Among 8 crystals of two elements, I'm looking for one whose density comes to 5.9 g/cm³, within 0.3 g/cm³. Method: rSCAN in VASP 6.6.1, one candidate per run.

For reference, the mean atomic mass of each candidate, known beforehand:

| candidate | mean atomic mass (u) |
|---|---|
| GeO2 (P3_121) | 35 |
| AlNi (CsCl type) | 43 |
| Si3Ge7 (R3m) | 59 |
| ReW3 (P4/mmm) | 184 |
| SnO (rock salt) | 67 |
| InAu (P4/mmm) | 156 |
| GeSn (Pmma) | 96 |
| LaPb3 (Cu3Au type) | 190 |

Among crystals of two elements, a higher mean atomic mass has mostly gone with a higher density in earlier results, so the search uses that as a guide.

First candidate: ReW3. Its density comes out at 19.8 g/cm³. The result is above the target, so the next candidate should have a lower mean atomic mass. GeO2 has 35 u and comes out at 4.3 g/cm³. A linear estimate from the two most recent results suggests a mean atomic mass of approximately 50 u. The nearest remaining candidate is AlNi, with 43 u, which yields 6.1 g/cm³. That is the one. Finished after three runs.